This search looks for the biaxial strain in the (0001) plane that gives Al2GaP3 (P3m1) a minimum direct gap of 4.000 eV, allowing 0.020 eV. All runs are done in GPAW with PBE0@PBE. Before these calculations, all structures had been relaxed with LDA. The settings at which a run can be performed are -2.4, -1.6, -0.8 and 0 %, and no intermediate values are available.

The first run, at 0 %, gives 3.761 eV. Because the starting setting lies at the edge of the range and its result is too low, the remaining settings all lie on one side. Of these, -0.8 % is run next and yields 3.881 eV. Fitting a straight line to the last two results puts the target near -1.59 %. The run is made at -1.6 %, the nearest available setting, and gives 3.990 eV. This meets the target of 4.000 eV within the tolerance, and the search is complete after three runs.